### SiGeO4 (Cmmm): finding the strain along [001] under uniaxial stress that gives the wanted minimum direct gap

At what strain along [001] under uniaxial stress does the minimum direct gap of SiGeO4 (Cmmm) reach 2.673 eV, within 0.020 eV? We answer this with PBEsol+D3(BJ) calculations in SIESTA. The geometry of each crystal was relaxed earlier, using PBEsol. The calculations can be done at -1.2, 0, +1.2 and +2.4 %. No other settings are available.

The first try is at 0 %, and it gives 2.904 eV. Too high. We do not yet know which way the setting should move. A second run at +2.4 % gives 2.663 eV. That is within the tolerance, so the search stops here. To hit exactly 2.673 eV, interpolation between the runs suggests about +2.30 %.